What pressure gives GaAlP2 (P3m1) a lattice parameter a of 3.82 Å, within 0.01 Å? PBEsol calculations in VASP provide the answer. Calculations are available only at 0, 2, 4, 6 and 8 GPa.

At 8 GPa, the first run gives 3.74 Å.
So far the result is too low, and pressure usually shortens the lattice parameters. The search therefore continues with 6 GPa, giving 3.77 Å.
Through the last two results, a straight line meets the target at about 2.7 GPa, so the next run is at 2 GPa. It gives 3.82 Å.
This is within the tolerance, so the search ends after three runs.